Calculations with HSE06 in VASP, done one candidate at a time, were used to find which of 11 films with (001) faces has an ionisation energy of 6.40 eV, within 0.10 eV. All calculations use structures relaxed previously with PBEsol.

The band gap of each candidate is known from earlier calculations:

```
candidate      crystal structure                     film  band gap (eV)
MgZnO2(001)                    –  11 Å, Zn at the surface          2.979
MgO(001)               rock salt                    8.4 Å          4.948
ZrGeO4(001)               I4_1/a                    7.9 Å          5.627
ZrO2(001)                      –    8 Å, O at the surface          5.519
HfTiTeO3(001)                  –   7 Å, Te at the surface          1.105
SiGeO4(001)              P-42_1m                   16.7 Å          2.762
KI(001)                        –   10 Å, K at the surface          5.013
HfNb2O6(001)            P4_2/mnm                    4.5 Å          2.990
NaBH4(001)              P4_2/nmc                    8.7 Å          6.907
AlN(001)               rock salt                   12.2 Å          4.324
PbSe(001)              rock salt                    9.3 Å          1.171
```

The choice is guided by earlier results for films with (001) faces, where a larger band gap mostly came with a higher ionisation energy. First candidate: PbSe(001), with an ionisation energy of 4.68 eV. That is below target. Next is HfNb2O6(001), with a larger band gap of 2.990 eV. Result: 5.56 eV. From a straight-line estimate the target should lie at a band gap of about 4.726 eV. Next is MgO(001) (4.948 eV), giving 6.36 eV. That is close enough to 6.40 eV to be within the tolerance, so this crystal is the one sought.